This section searches 12 crystals of space group Pmc2_1 for a density of 4.158 g/cm³ ± 0.100 g/cm³. Calculations use PET-MAD-S 1.6+D3(BJ) in UPET, one candidate at a time. The candidates and their known mean atomic mass:

| candidate | mean atomic mass (u) |
|---|---|
| H4SeCN2 | 15.38 |
| Ga2AsP | 61.34 |
| CaF2 | 26.02 |
| Sn2SeS3 | 68.76 |
| SrF2 | 41.87 |
| ZnCdSeS | 72.21 |
| ZnCdO2 | 52.45 |
| B2PN | 16.65 |
| KGe3P3 | 49.99 |
| BiSbS2I2 | 108.11 |
| Ga2PN | 46.11 |
| Al2PN | 24.74 |

For crystals of space group Pmc2_1, earlier results indicate that the density is mostly higher where the mean atomic mass is higher. Candidates are selected accordingly.

Candidate 1: ZnCdO2, result 6.363 g/cm³.

This is too high, so a crystal with a lower mean atomic mass is next: H4SeCN2, with 15.38 u. It gives 2.225 g/cm³.

A straight line through the last two results puts the target at a mean atomic mass of about 32.70 u. Of the candidates left, CaF2 comes nearest, at 26.02 u, and it gives 3.104 g/cm³.

Fitting a straight line to the last two points gives a mean atomic mass of about 38.78 u. SrF2, at 41.87 u, is the nearest match left. It yields 4.104 g/cm³.

This is the crystal being searched for, and the search ends.